The task is to find the biaxial strain in the (0001) plane at which NbMoN2 (P-3m1) has a volume per atom of 10.093 Å³, to within 0.030 Å³. Calculations with r2SCAN, run in VASP, are used for this. For this question, the available settings are -2, -1, 0, +1 and +2 % only.

The first run, at 0 %, gives 10.397 Å³. Result so far: too high. Physical basis for the next step: stretching a crystal usually gives it more volume. Next setting: −1 %, giving 10.241 Å³. A straight line through the last two runs reaches the target at about −1.9 %. The nearest available setting is −2 %, which gives 10.084 Å³. The target is reached within the tolerance after three runs, and the search ends here.